## Search for a target minimum optical phonon frequency among crystals that contain indium

Among 12 crystals that contain indium, I want the one whose minimum optical phonon frequency comes to 101 cm⁻¹ within 3 cm⁻¹. The minimum optical phonon frequency is calculated with PET-OMAD-S in UPET 0.3.1, candidate by candidate.

Earlier calculations give the following bulk modulus for the candidates:

```
candidate            bulk modulus (GPa)
Y4InPd4Bi (P4/m)                     86
LiIn2CuS4 (I-4)                      54
In4Cu2AsPSe4 (C222)                  59
InMo6As (Pm-3)                      234
NaInS2 (R-3m)                        48
Sc3InN (Pm-3m)                      108
Al2InP2N (P3m1)                      93
GaIn3As4 (P-4m2)                     54
AlInTe3 (R-3)                        51
AlInS2 (C2/c)                        24
Ga2In2AsN3 (R3m)                    112
GaIn4P5 (I-4m2)                      68
```

Among crystals that contain indium, a higher bulk modulus has mostly gone with a higher minimum optical phonon frequency in earlier results, so I let the bulk modulus guide my choice.

I start with Sc3InN: 150 cm⁻¹. Too high, so next a crystal with a lower bulk modulus: NaInS2, at 48 GPa. It gives 121 cm⁻¹. The result is too high. Next is AlInS2, with a bulk modulus of 24 GPa, which is lower. It gives 28 cm⁻¹. No match found. I made three runs in total. The data so far and the search rule suggest the crystal should have a bulk modulus from 24 GPa to 48 GPa, but every candidate left untried falls outside that range. The closest was NaInS2 (121 cm⁻¹).